This search covers 12 crystals of three elements. The target is a transverse speed of sound of 5.3 km/s, within 0.1 km/s. We run LDA in the unnamed plane-wave code for one candidate at a time.

For every candidate, the mean atomic mass is known in advance. Here it is.

\begin{tabular}{lrr}
\hline
candidate & structure & mean atomic mass (u) \\
\hline
LuTaO4 & Pc & 70.0 \\
TiInN2 & P4/mmm & 47.7 \\
BaFeO3 & cubic perovskite & 48.2 \\
PtGeAs & half-Heusler & 114.2 \\
SiSn3C4 & P-43m & 54.0 \\
Zn5CdO6 & P3m1 & 44.6 \\
CoNiPt4 & P4/nmm & 149.7 \\
Si3SnC4 & P-43m & 31.4 \\
NaSbO3 & cubic perovskite & 38.5 \\
WSiGe & Cmmm & 94.9 \\
Al4PN3 & P-43m & 22.6 \\
HfPbO3 & cubic perovskite & 86.7 \\
\hline
\end{tabular}

Earlier results for crystals of three elements show a pattern. Those with a higher mean atomic mass mostly have a lower transverse speed of sound. This guides our choice.

We start with PtGeAs. Its transverse speed of sound comes out as 1.6 km/s.

The result is too low. Next comes a crystal with a lower mean atomic mass. We take Al4PN3 (22.6 u) and get 5.3 km/s.

This is the crystal we were looking for.